# Selecting one of the crystals of space group P1 that contain oxygen by its volume per atom

Goal: among 13 crystals of space group P1 that contain oxygen, find one with a volume per atom of 26.1 Å³ within 0.4 Å³. The volume per atom is computed with PBE in the unnamed plane-wave code for one candidate after another. I start from the mean atomic mass, which is available for all candidates:

```
candidate     mean atomic mass (u)
CuO                           39.8
BaTiO3                        46.6
In8O11                        57.6
Be2SeO4                       23.0
AlO2                          19.7
Bi2Te2O3                     103.0
Mg2ZnCd9S6O6                  58.9
Al8O11                        20.6
ZrTiAl2O7                     27.7
Si9N8O6                       20.0
Mg8O7                         20.4
HfSi3O8                       32.6
Na4MgCo2O6                    25.4
```

I picked the candidate using earlier results for crystals of space group P1 that contain oxygen, where the volume per atom is mostly larger when the mean atomic mass is higher.

1. The first calculation, for AlO2, gives a volume per atom of 11.1 Å³.
2. Below the target, so next comes Bi2Te2O3, whose mean atomic mass is higher at 103.0 u. It gives 25.9 Å³.

This crystal meets the criterion, so I stopped after two runs.